## Finding the biaxial strain in the (10-10) plane that sets the in-plane stress of GaInSbAs (P3m1)

For GaInSbAs (P3m1), the biaxial strain in the (10-10) plane is varied until the in-plane stress lies within 0.2 GPa of 1.6 GPa. The in-plane stress at each setting is calculated with LDA in GPAW. Runs are available only at -1.6, -0.8, +0.8 and +1.6 %.

At −1.6 %, the starting point, the result is −1.7 GPa. Because more stretching needs more tensile stress, a value that is too low calls for a move toward +0.8 %. That run gives 0.8 GPa. A linear estimate from the last two runs puts the target near +1.57 %. The closest setting available is +1.6 %, and it yields 1.6 GPa. This is within the tolerance, and the search ends.